At which share of P replaced by Ge does the lattice parameter a of RuP2 (Pnnm) come to 5.24 Å, within 0.01 Å? PBEsol calculations in VASP were used to find out. The available runs covered 0, 6.25, 12.5 and 25 %, and nothing in between or beyond.

The first run, at 6.25 %, gave 5.14 Å. This was too low. With only one run, the direction was not yet known, so a second run was made at 12.5 %. It gave 5.19 Å. The result moved toward the target without reaching it. The search continued to 25 %, which gave 5.24 Å. This was within the tolerance, and the search ended after three runs.